Which of 13 crystals of space group Cmc2_1 has a band gap of 1.91 eV, within 0.08 eV? Candidates are calculated one at a time with PBE in VASP.

The formation energy of each candidate is known from earlier calculations. The values are listed below.

```
candidate  formation energy (eV/atom)
Ag2GeS3                        -0.224
CuGeO2                         -0.781
Al3AsN2                        -0.927
Cs2Te3                         -0.763
Ti2N2O                         -1.851
HfGeTe4                        -0.462
Co3Rh                           0.029
CsKSe3                         -0.819
Si5C                            0.271
MgGeO2                         -1.719
PdPt2S3                        -0.154
Cs2Se3                         -0.844
NbAlO4                         -2.661
```

Earlier results are available for crystals of space group Cmc2_1. They show that the band gap mostly falls as the formation energy rises, so a higher formation energy points to a smaller band gap. This guides the selection. The first calculation, for Si5C, gives 0.00 eV. Too low a result calls for a lower formation energy. The candidate Al3AsN2, at -0.927 eV/atom, gives 1.92 eV. The result agrees with the target of 1.91 eV within the tolerance. This crystal is the one looked for.